Out of 14 crystals of four elements, one is sought whose band gap on the k-point mesh equals 1.38 eV within 0.10 eV. The band gap on the k-point mesh is computed candidate by candidate with PBE+U in VASP. A gap below 0.1 eV counts as zero.

The starting point is the formation energy of each candidate, taken from earlier calculations. The table lists them.

| candidate | formation energy (eV/atom) |
|---|---|
| Ca2Fe2PbO7 (Cmc2_1) | -2.140 |
| LaCr4Cu3O12 (Immm) | -2.036 |
| NaVMnO4 (Pnma) | -2.314 |
| RbTlNiO2 (Cccm) | -0.919 |
| CrTlS2O8 (P321) | -1.912 |
| Mn2PbSb3O8 (Ama2) | -1.825 |
| CsKMnO3 (Cmcm) | -1.780 |
| V3Tl2NiO8 (R-3m) | -1.839 |
| SrV2Cr2O8 (P1) | -2.516 |
| MnFeP2O8 (Pmc2_1) | -2.387 |
| RbFeB3O6 (P-1) | -2.583 |
| MgZr2MnO6 (R3) | -3.322 |
| Y4TiFe2O10 (I4/mmm) | -2.937 |
| Tm2Mn3Sb3O14 (C2/m) | -2.481 |

Among crystals of four elements, a higher formation energy mostly goes with a smaller value of the band gap on the k-point mesh, according to earlier results. The search uses this relation.

RbTlNiO2 is calculated first. The result is 0.00 eV. Since the result is too low, a candidate with a lower formation energy is chosen. CsKMnO3 has a formation energy of -1.780 eV/atom and gives 1.06 eV. A linear estimate from the last two results places the target near a formation energy of -2.040 eV/atom. The closest remaining candidate is LaCr4Cu3O12, at -2.036 eV/atom. Its result is 0.44 eV. The rule of thumb fails for LaCr4Cu3O12, whose result lies further from the target. Other factors besides the formation energy must play a role. The search proceeds. Since the result is too low, a candidate with a lower formation energy is chosen. Tm2Mn3Sb3O14 has a formation energy of -2.481 eV/atom and gives 1.24 eV. A linear estimate based on the two most recent results suggests a formation energy of about -2.559 eV/atom. The nearest remaining crystal is RbFeB3O6, whose formation energy is -2.583 eV/atom. It gives 3.57 eV. The value exceeds the target, so the search moves to a higher formation energy. The next candidate, SrV2Cr2O8, has -2.516 eV/atom. It yields 1.35 eV. This crystal meets the target of 1.38 eV within the tolerance. Six runs were needed in total.